**Which biaxial strain in the (001) plane brings the minimum direct gap of Lu4NbAlO10 (Cc) to a set value?**

For Lu4NbAlO10 (Cc), find the biaxial strain in the (001) plane that gives a minimum direct gap of 3.61 eV, to within 0.01 eV. You compute each setting with PBE in the unnamed code. Only the settings 0, +1.5, +3 and +4.5 % are available for runs.

Run one uses 0 % and returns 3.56 eV. Since the first run sits at an end of the available range and falls short of the target, the search continues on the one side that is left. The next run uses +3 % and gives 3.63 eV. A linear estimate from the last two runs points to about +2.1 %. You take the closest setting, +1.5 %, and get 3.60 eV. With this result the search is complete.

For reference, the table below repeats each run from this section in the order in which it was performed.

| strain (%) | minimum direct gap (eV) |
|---|---|
| 0 | 3.56 |
| 3 | 3.63 |
| 1.5 | 3.60 |